Using r2SCAN in VASP 6.6.1, the density is calculated for one candidate after another, in order to find which of 14 crystals of two elements reaches 2.553 g/cm³ within 0.500 g/cm³.

The mean atomic mass is known for every candidate and is given in the following table.

| candidate | structure | mean atomic mass (u) |
|---|---|---|
| Al2O3 | Pnnm | 20.39 |
| Li3Os | Cu3Au type | 52.76 |
| SiN | wurtzite | 21.05 |
| Nb2H3 | P-3m1 | 37.77 |
| CaF2 | R-3m | 26.02 |
| CdTe | R3m | 120.00 |
| Al2O3 | R-3 | 20.39 |
| TaRu | P4/mmm | 141.01 |
| GdNi2 | cubic Laves | 91.55 |
| CaS | rock salt | 36.07 |
| MgAu3 | Cu3Au type | 153.80 |
| AuSb2 | fluorite | 146.83 |
| YN | CsCl type | 51.46 |
| Ti3H2 | P-3m1 | 29.12 |

Among crystals of two elements, a higher mean atomic mass has in earlier results mostly gone with a higher density, and the search is guided accordingly.

The first crystal calculated is CaF2, with a result of 3.182 g/cm³.

Since the value is too high, a candidate with a lower mean atomic mass is chosen, namely Al2O3 (Pnnm) (20.39 u). The calculation gives 2.542 g/cm³.

The calculation for Al2O3 (Pnnm) gives 2.542 g/cm³, which lies within the tolerance. The search therefore ends after two runs.